Which of the crystals that contain phosphorus has the wanted minimum direct gap

This search looks among 13 crystals that contain phosphorus for a minimum direct gap of 0.893 eV, within 0.090 eV, calculating one candidate at a time with TPSS in Quantum ESPRESSO. Before these calculations, all structures were relaxed with PBEsol.

Each candidate's mean atomic mass is known beforehand and shown in the table below.

<table>
<tr><th>candidate</th><th>structure</th><th>mean atomic mass (u)</th></tr>
<tr><td>SrCd2P2</td><td>P-3m1</td><td>75</td></tr>
<tr><td>Li4PC2N3</td><td>Amm2</td><td>12</td></tr>
<tr><td>LiMgP</td><td>half-Heusler</td><td>21</td></tr>
<tr><td>ZrPCl</td><td>P-4m2</td><td>53</td></tr>
<tr><td>BP</td><td>zinc blende</td><td>21</td></tr>
<tr><td>TaV2PO10</td><td>P4</td><td>34</td></tr>
<tr><td>BaAlPO3F2</td><td>P-62c</td><td>35</td></tr>
<tr><td>CaPCl</td><td>I4mm</td><td>36</td></tr>
<tr><td>BaPCl</td><td>I4mm</td><td>68</td></tr>
<tr><td>LiZnP</td><td>half-Heusler</td><td>34</td></tr>
<tr><td>CaCd2P2</td><td>P-3m1</td><td>65</td></tr>
<tr><td>Rb4PCl</td><td>P-6m2</td><td>68</td></tr>
<tr><td>Li2P2C</td><td>I4/mmm</td><td>18</td></tr>
</table>

Guiding the choice here is a trend from earlier results for crystals that contain phosphorus, in which a higher mean atomic mass mostly comes with a smaller minimum direct gap. The search begins with TaV2PO10, which gives 1.615 eV. Since the result is too high, ZrPCl is chosen for its higher mean atomic mass (53 u). It gives 0.843 eV. With the target of 0.893 eV met within the tolerance, this crystal is the one that was looked for.